The goal is the number of layers at which W2SeS3 (Cm) has a band gap of 0.66 eV, to within 0.09 eV. Each run uses PBE+D3(BJ) in the unnamed plane-wave code. Runs are possible only at 1, 2, 3 and 5 layers.

We start at 2 layers and get 1.16 eV. The value is too high, and one point gives no direction. A second run at 5 layers gives 0.00 eV. The runs at 2 layers and 5 layers lie on either side of the target. A run at 3 layers, between them, gives 0.69 eV. This is within the tolerance. The search ends.

The table lists all runs in the order they were made.

```
layers  band gap (eV)
2                1.16
5                0.00
3                0.69
```